**Search among crystals that contain aluminium for a given longitudinal speed of sound**

Target: a longitudinal speed of sound of 5.8 km/s within 0.2 km/s, among 9 crystals that contain aluminium. Each candidate is calculated in turn with PET-OMat-S in UPET.

Mean atomic mass, already known, for each candidate:

| candidate | mean atomic mass (u) |
|---|---|
| AlIn4P5 (R3m) | 64.1 |
| Al3RhN (Pm-3m) | 39.6 |
| ZnAlPS (R3m) | 38.8 |
| Li2AlGaTe4 (Pc) | 77.6 |
| Al4NiCu2Rh (Pmm2) | 49.6 |
| Al10CuW (R-3) | 43.1 |
| AlGa2B3N6 (Cm) | 23.6 |
| Y3Sc4AlN8 (Pm) | 36.6 |
| Al3In2Bi5 (R3m) | 135.5 |

The search is guided by earlier results for crystals that contain aluminium: where the mean atomic mass is higher, the longitudinal speed of sound is mostly lower.

Al3In2Bi5 first. Its longitudinal speed of sound comes out as 3.0 km/s. Below the target, so a lower mean atomic mass is tried next. Li2AlGaTe4, at 77.6 u, gives 3.3 km/s. Since the target is undershot, the next candidate is ZnAlPS, whose mean atomic mass is lower at 38.8 u, and it returns 6.4 km/s. By a straight line through the last two results, the target lies near a mean atomic mass of 46.3 u. Al10CuW, at 43.1 u, comes nearest and gives 5.6 km/s. Match found after four runs: this crystal meets 5.8 km/s within tolerance.